Choosing the biaxial strain in the (010) plane that gives In5As3P2 (Imm2) a wanted mean nearest-neighbour distance

This search concerns In5As3P2 (Imm2) and its mean nearest-neighbour distance. The target is 2.606 Å, with a tolerance of 0.001 Å. The setting to vary is the biaxial strain in the (010) plane, and the runs use GFN1-xTB in tblite. Calculations are available only at -0.75, 0, +0.75 and +1.5 %.

The first run is at 0 %. It gives 2.597 Å. At this point the value is too low. The relevant fact is that stretching a crystal usually moves its atoms apart. This points to +1.5 % as the next setting. The run gives 2.606 Å. The result falls inside the tolerance. The search is complete.